Here the aim is to adjust the share of Si replaced by Ge until the electronic permittivity of Si3N4 (I-43d) comes within 0.06 of 5.64. Each run is a calculation with PBE in Quantum ESPRESSO 7.5. The available settings are limited to 0, 16.7, 66.7, 83.3 and 100 %, and the answer must be sought among these.

At 100 %, the calculated value is 5.88. Since the first run sat at the edge of the available settings and its value was too high, the remaining settings all lie on one side. Of these, 83.3 % is tried next and gives 5.62. This lies within the tolerance, and we stop the search at this point.